# Locating the pressure that gives Ag3AsSe3 (R3c) a chosen minimum direct gap

Calculations with TPSS, run in VASP, are used to find the pressure at which Ag3AsSe3 (R3c) has a minimum direct gap of 0.930 eV to within 0.020 eV. The crystal structures had been relaxed beforehand with r2SCAN. The available settings are limited to 0, 1.5, 3, 4.5 and 6 GPa.

The search starts at 0 GPa, which gives 1.238 eV. The first run used a setting at one end of the available range, and its value was too high. Only settings on one side therefore remain, and the next is 3 GPa, which gives 1.098 eV. The straight line through the two most recent runs meets the target at about 6.6 GPa. At 6 GPa, the nearest setting, the result is 0.933 eV. The result is close enough to the target, and no further runs are needed.

For reference, the runs are tabulated here in the sequence in which they were made.

| pressure (GPa) | minimum direct gap (eV) |
|---|---|
| 0 | 1.238 |
| 3 | 1.098 |
| 6 | 0.933 |